We search 10 crystals of space group F-43m for one with a mean nearest-neighbour distance of 2.4682 Å, within 0.0400 Å, and calculate the mean nearest-neighbour distance with PBEsol in VASP for one candidate at a time.

Each candidate comes with a known mean atomic mass, listed below.

```
candidate   mean atomic mass (u)
NaLaCo4O8                   37.5
TiAlNi4                     51.6
FeCoNi2                     58.0
RbKWCl6                     57.9
Fe2CoGe                     60.8
BaSrVSbO6                   49.4
CsKInAgBr6                  87.4
ScHfGaAu                   122.5
ScZrIr4                    150.8
SiGe5N8                     35.9
```

For crystals of space group F-43m, earlier results show that the mean nearest-neighbour distance mostly rises with the mean atomic mass, with a higher mean atomic mass giving a larger mean nearest-neighbour distance. This steers the search.

First we calculate FeCoNi2 and obtain 2.4029 Å.

The result is too low, so we move to a crystal with a higher mean atomic mass: CsKInAgBr6, with 87.4 u. It gives 2.9249 Å.

A linear estimate from the last two results suggests a mean atomic mass of roughly 61.7 u. The closest remaining candidate is Fe2CoGe, with 60.8 u, whose calculation yielded 2.4388 Å.

This crystal meets the criterion, and the search closes.